## Tuning the density of states near the Fermi level of Hf2Cu (I4/mmm) through the thickness of a film with (001) faces

For Hf2Cu (I4/mmm), we search for the thickness of a film with (001) faces that gives a density of states near the Fermi level of 1.8 states/eV per atom, within 0.1 states/eV per atom, using WC as implemented in FLEUR. Before these calculations, the crystal structures are relaxed with PBE. We compute this quantity only at 5.6, 11.2, 16.8 and 22.3 Å.

Starting at 5.6 Å, we obtain a value of 2.3 states/eV per atom. The search starts at one end of the range, where the value turns out too high. The remaining settings all lie on one side, and the run with 16.8 Å returns 1.4 states/eV per atom. With the target between the values at 5.6 Å and 16.8 Å, the next run goes to 11.2 Å. It yields 1.8 states/eV per atom. This result lies within the tolerance, and the search ends.

For reference, the table below gives each run in chronological order.

```
thickness (Å)  DOS within 0.2 eV of the Fermi level (states/eV per atom)
5.6                                                                  2.3
16.8                                                                 1.4
11.2                                                                 1.8
```